Tuning the transverse strain of MgZn2O3 (Cm) through the strain along [010] under uniaxial stress

The aim is to find the strain along [010] under uniaxial stress at which MgZn2O3 (Cm) has a transverse strain of -0.35 %, to within 0.07 %. Each run uses PBE in VASP. Runs can be performed at -2, -1, +1 and +2 % and at no other settings.

A first calculation at -1 % yields 0.35 %.

It is established that a crystal that is stretched in one direction usually shrinks across it. With the value so far too high, the search continues at +2 %. The result is -0.72 %.

A straight line through the last two runs reaches the target at about +1.0 %. The nearest available setting is +1 %, which gives -0.36 %.

The target was -0.35 %. This result is within the tolerance, so no further run is needed.